### Finding the biaxial strain in the (0001) plane that gives MgCdSn2O6 (R3) a chosen minimum direct gap

For MgCdSn2O6 (R3), the task is to find the biaxial strain in the (0001) plane at which the minimum direct gap equals 1.25 eV to within 0.02 eV. The runs below are PBE calculations done in CP2K 2026.2. Keep in mind that the settings are fixed in advance. Only -2, -1, 0, +1 and +2 % can be used.

The first run, at 0 %, gives 1.47 eV. We are above the target, but one run cannot tell us the direction. A second run at −2 % gives 1.64 eV. If we draw a straight line through the last two results, it meets the target at roughly +2.6 %. We use the closest setting, +2 %, and obtain 1.25 eV. This meets the tolerance, and the search finishes.